### Adjustment of thickness of a film with (100) faces toward a set minimum direct gap for CsClO3 (Pmn2_1)

The target was a minimum direct gap of 5.304 eV for CsClO3 (Pmn2_1), within 0.004 eV, reached by varying the thickness of a film with (100) faces. The calculations used PBE in ABINIT. Runs were possible only at 6.6, 9.8, 13.1 and 16.4 Å.

The search started at 13.1 Å, which gave 5.278 eV. Since the result was too low and the direction was not yet known, a run at 16.4 Å was added. It returned 5.255 eV. Since the last step had moved away from the target, 9.8 Å was tried next, on the opposite side. It returned 5.301 eV. This was close enough to 5.304 eV to end the search. In total it took three runs.